The share of S replaced by Se at which Li3PS4 (I-42m) reaches a target maximum zone-centre vibration frequency

The aim was to find the share of S replaced by Se that brings the maximum zone-centre vibration frequency of Li3PS4 (I-42m) to 518 cm⁻¹, within 3 cm⁻¹. The calculations used LDA in the unnamed plane-wave code. Only the settings 0, 25, 50, 75 and 100 % can be computed.

At 25 %, the first calculation gave 534 cm⁻¹. The value was too high, but one run cannot show the direction. We therefore ran a second calculation at 0 % and obtained 535 cm⁻¹.

The last step went the wrong way, so the next run was at 50 %, on the other side. It gave 520 cm⁻¹. This lies within the tolerance of the target value. No further runs are needed.

The following table summarizes every run in the sequence in which it was carried out.

| share replaced (%) | max. vibration at Γ (cm⁻¹) |
|---|---|
| 25 | 534 |
| 0 | 535 |
| 50 | 520 |